Share of Pb replaced by Zn required for a target volume per atom in Pb (fcc)

The aim was a volume per atom of 26.763 Å³ for Pb (fcc), with a tolerance of 0.800 Å³, reached by varying the share of Pb replaced by Zn. All runs were done in GPAW at the PBEsol level. Runs were available for 0, 25, 75 and 100 %, and only for these.

The run at 100 % came first and yielded 14.141 Å³.

With the first run at the end of the range and its value too low, only one direction was left to search. The run at 25 % followed and returned 26.729 Å³.

The result lay within the tolerance of the target, so no further runs were made.